Which of 16 crystals of space group P3m1 has a minimum direct gap of 0.6 eV, within 0.1 eV? The minimum direct gap is calculated for one candidate at a time with PW91 in GPAW. The calculations use structures relaxed earlier with PBE. Known values of mean atomic mass for the candidates are as follows.

```
candidate    mean atomic mass (u)
Al5In2BN8                    30.5
ScCuS2                       43.2
La2LuYO6                     63.8
LaLuO3                       72.4
Mg3SeS2                      36.0
K2Pb2SbP                    107.6
Zn2Hg3PbS6                   94.3
Zn2CdHg3S6                   86.4
AlInB2N4                     27.4
Si5SnC6                      27.6
Al2GaAs2P                    50.8
Zn3Cd2Hg3S8                  80.0
K2Sn2SbAs                    85.4
Zn3SeS2                      56.5
Ge2SnTe2Se                   99.7
AlIn2AsP2                    65.6
```

The choice is guided by earlier results for crystals of space group P3m1, in which the minimum direct gap is mostly smaller where the mean atomic mass is higher. The first candidate, La2LuYO6, gives a minimum direct gap of 4.2 eV. To lower the result, K2Pb2SbP, with a higher mean atomic mass of 107.6 u, is calculated next: 0.3 eV. The last two results, joined by a straight line, point to a mean atomic mass near 104.2 u. Among those left, Ge2SnTe2Se at 99.7 u is closest, and it gives 0.6 eV. This crystal meets the criterion, and the search concludes after three runs.